## Cd3Br4F2 (I4/mmm): thickness of a film with (100) faces required for a given electron affinity

For Cd3Br4F2 (I4/mmm), the thickness of a film with (100) faces giving an electron affinity of 4.744 eV, to within 0.030 eV, was sought through a series of calculations with PBEsol in VASP 6.6.1. Calculations could be carried out only at 4, 7.9, 11.9 and 15.8 Å.

At 15.8 Å, the starting point, the result was 5.295 eV. At the outermost setting, the first run had returned a value above the target. The search continued on the one remaining side with 7.9 Å, which gave 4.808 eV. The change was in the right direction but too small. A run further along, at 4 Å, gave 4.724 eV. With this value inside the tolerance, the search was complete after three runs.